Search over strain along [001] under uniaxial stress for a specified volume per atom of SnO (Pmn2_1)

We require the strain along [001] under uniaxial stress that brings the volume per atom of SnO (Pmn2_1) to 18.646 Å³ (tolerance 0.010 Å³). Runs were made with GPAW 26.7.0 at the PBE+D3(BJ) level. Only the settings -1, -0.5, 0, +0.5 and +1 % are available for calculation.

Starting at +1 %, the value obtained is 18.736 Å³. With the current result too high, the search moves to 0 %, because stretching a crystal usually gives it more volume. The new value is 18.652 Å³. That lies within tolerance, and no further runs are needed.